Searching crystals that contain gallium for a target formation energy

In this example we had 10 crystals that contain gallium and wanted to find one with a formation energy of -0.531 eV/atom, within 0.100 eV/atom. We calculated the formation energy with vdW-DF-cx in SIESTA, one candidate at a time. The mean atomic mass of each candidate was known beforehand and is listed below.

```
candidate     structure  mean atomic mass (u)
AlGaAsN            P3m1                    46
LaGaO3             R-3c                    51
GaIn2Sb2As           C2                   103
MgGa2GeN4           I-4                    37
VGa              P4/mmm                    60
AlGa2InSb3As         Cm                    90
Mg2GaCuTe4        I-42m                    87
AlGaO3              R32                    29
GaSb3Te4Se2          Cm                   110
GaAuBi2          P4/mmm                   171
```

From earlier results we knew that, for crystals that contain gallium, the formation energy mostly rose with the mean atomic mass. So when we needed a higher formation energy, we looked at candidates with a higher mean atomic mass.

We began with AlGaO3 and obtained a formation energy of -2.589 eV/atom. Too low. We moved to a crystal with a higher mean atomic mass and chose GaSb3Te4Se2, at 110 u. Its result was -0.207 eV/atom. A straight line through the last two results gave about 99 u for the mean atomic mass we needed. The closest candidate still available was GaIn2Sb2As, at 103 u, and it gave -0.001 eV/atom. The result for GaIn2Sb2As moved away from the target, against the rule of thumb. So the mean atomic mass was not all that mattered. We continued the search. Since the value was too high, the next candidate needed a lower mean atomic mass. We took Mg2GaCuTe4 (87 u), which gave -0.467 eV/atom. Since this matched the target of -0.531 eV/atom closely enough, we had found the crystal we wanted.